## Screening of crystals of space group Cm for a chosen mean nearest-neighbour distance

Among 14 crystals of space group Cm, I searched for one whose mean nearest-neighbour distance is 1.942 Å to within 0.020 Å. Each candidate was calculated separately with GFN1-xTB in tblite.

The table below lists the mean atomic mass of each candidate, which was already known.

| candidate | mean atomic mass (u) |
|---|---|
| Al2GaAs2P | 50.8 |
| Si4Ge | 37.0 |
| AlGa4InAs6 | 72.5 |
| Al2Ga2SbAs2P | 62.0 |
| Al5As4P | 46.6 |
| Al3Ga5As8 | 64.3 |
| B8P3N5 | 15.6 |
| AlGa4SbP4 | 55.2 |
| AlGa3As2P2 | 56.0 |
| Si6GeSn | 45.0 |
| Si4PbC5 | 38.0 |
| HfTi5C3N3 | 41.3 |
| SiGeSn | 73.1 |
| Si2Ge3Sn3 | 78.8 |

Earlier results for crystals of space group Cm show that those with a higher mean atomic mass mostly have a larger mean nearest-neighbour distance. I use this to guide the choice.

1. I started with Al3Ga5As8 and obtained 2.450 Å.
2. Since the value exceeds the target, I took Si4PbC5, whose mean atomic mass is lower at 38.0 u. The result was 1.945 Å.

With this result inside the tolerance, I have found the crystal, after two runs.